# Finding the isotropic strain that gives Sn (diamond) its wanted shortest interatomic distance

Calculations with r2SCAN in the unnamed code tell us at which isotropic strain the shortest interatomic distance of Sn (diamond) equals 2.698 Å within 0.010 Å. The available runs use -5.14, -1.86, -0.31, 0, +1.21 and +1.72 %, and nothing lies in between.

Starting at 0 %, we find 2.844 Å. The current result is too high. Since stretching the lattice lengthens the bonds, the next run moves to −5.14 %, which gives 2.698 Å. With this value inside the tolerance, no further run is needed.